This section looks for a crystal among 8 crystals that contain gallium whose shear modulus is 24.6 GPa, within 3.0 GPa. Candidates are calculated one after another with PET-MAD-S 1.6 in UPET.

Listed below is the volume per atom of the candidates, as found in earlier calculations.

```
candidate          volume per atom (Å³)
Ga4BSb3As2 (R3m)                  24.19
ScGa5N6 (Cm)                      11.85
GaIn3Sb3As (Amm2)                 31.73
AlGa7Sb2As5P (Pm)                 23.93
Al3GaInP5 (R3m)                   21.46
Ga2In4Sb3As3 (C2)                 29.45
Al2GaSb2As (Cm)                   27.01
Al3Ga2InN6 (Cm)                   11.52
```

The choice of candidates follows a pattern seen in earlier results for crystals that contain gallium: a larger volume per atom mostly comes with a lower shear modulus.

1. The search begins with Al3GaInP5, which gives 43.5 GPa.
2. The result exceeds the target. Moving to a larger volume per atom, the next candidate is Al2GaSb2As (27.01 Å³), which gives 32.0 GPa.
3. The last two results, joined by a straight line, point to a volume per atom near 30.58 Å³. Next is Ga2In4Sb3As3, whose volume per atom of 29.45 Å³ is the closest remaining. The result is 26.2 GPa.

That makes it the crystal sought, and the search stops after three runs.